# Finding the share of Cl replaced by I that gives Rb2HfCl6 (Fm-3m) a chosen density

At what share of Cl replaced by I does the density of Rb2HfCl6 (Fm-3m) come to 3.29 g/cm³, within 0.06 g/cm³? Calculations with PBE in VASP 6.6.1 answer this. The available settings are limited to 0, 33.3, 50, 83.3 and 100 %.

We start at 50 % and get 3.88 g/cm³. That is too high, and a single run doesn't tell us which way to go, so a second run is made at 33.3 %. It gives 3.71 g/cm³. Still short of the target, though closer. Going further, to 0 %, we obtain 3.31 g/cm³. The result is close enough to the target, so we are done after three runs.